**Locating a wanted Debye temperature among crystals of space group Cm**

The aim is to identify, among 12 crystals of space group Cm, one with a Debye temperature of 270.79 K within 20.00 K, and to this end the candidates are calculated one at a time with PET-MAD-S 1.6 in UPET. For all candidates the mean atomic mass is known in advance, as the following table shows.

```
candidate,mean atomic mass (u)
Cd2HgSeS2,94.8
InB5N6,21.1
Ba3SrSi4N8,45.3
Zr5HfCN5,59.7
Al2In4As5N,75.2
Hf4TaNb2C7,83.2
Zr3HfTiN5,57.0
AlGaIn4As6,83.8
Zn2Cd3TeSe4,91.1
Ta3VB4,79.6
GeSnTeS,87.8
Zn3Cd2PbSe6,91.8
```

For crystals of space group Cm, earlier results indicate that a higher mean atomic mass mostly comes with a lower Debye temperature. This relation is used to direct the search.

1. The search opens with Zn2Cd3TeSe4, for which the Debye temperature comes to 207.03 K.
2. Because the value is below the target, AlGaIn4As6 is tried next, since its mean atomic mass of 83.8 u is lower. It returns 265.01 K.

This is accordingly the crystal that the search set out to find.